This memo sets out a search for the pressure giving CoNi2Pd3Si3 (I-4m2) a lattice parameter c of 16.6665 Å within 0.0200 Å, using PET-OMat-S calculations in UPET. For this study, calculations are possible at 0, 3, 6 and 12 GPa and at no other setting.

The initial run was made at 12 GPa and gave 16.4011 Å. Because pressure usually shortens the lattice parameters, a value that is too low points towards 6 GPa. That setting is run next and yields 16.5779 Å. A straight line through the last two runs reaches the target at about 3.0 GPa. The nearest available setting is 3 GPa, which gives 16.6730 Å. This is within tolerance of the target, so the search ends after three runs.